## Search for a target density among crystals that contain copper

Which of 12 crystals that contain copper has a density of 6.36 g/cm³, within 0.30 g/cm³? Candidates are calculated one at a time with LDA in Quantum ESPRESSO. Known values of mean atomic mass for each candidate are given in the table.

```
candidate,structure,mean atomic mass (u)
Li2CuP,P6_3/mmc,27
Cu2BrCl,R-3m,61
AlCuWMo,F-43m,93
BaSrCuBrO2,R3m,67
CuPt,R-3m,129
Sc2CuAg,P4/mmm,65
Li2CuAs,Heusler,38
CuSbCl4,P2/m,55
CaCu2Si2,Fmmm,45
Zr3Al3Cu2Pd,P-62m,65
AlCu,P4/mmm,45
Cu4Au,R-3m,90
```

The choice was guided by earlier results for crystals that contain copper, in which a higher mean atomic mass mostly comes with a higher density. Zr3Al3Cu2Pd is calculated first. Its density is 6.73 g/cm³. The value is above the target, and CuSbCl4, with a lower mean atomic mass of 55 u, is tried next. It gives 4.08 g/cm³. The value is below the target, and Cu2BrCl, with a higher mean atomic mass of 61 u, is tried next. It gives 6.23 g/cm³. Since the result agrees with 6.36 g/cm³, this crystal is the one that was looked for.